Finding the biaxial strain in the (0001) plane that gives Mg5Hg3Se4S4 (R3m) a target volume per atom

The volume per atom of Mg5Hg3Se4S4 (R3m) should come to 26.4 Å³, within 0.1 Å³. I search over the biaxial strain in the (0001) plane, with PBE in VASP. The available settings are -3, -1.5, 0, +1.5 and +3 %, and nothing in between.

First run, at -3 %: 25.4 Å³.

Current result: too low. Because stretching a crystal usually gives it more volume, the next setting is -1.5 %. It gives 25.9 Å³.

The last two points, joined by a straight line, put the target near 0.0 %. Closest available: 0 %. It gives 26.4 Å³.

This result is within the tolerance, so no further runs are needed.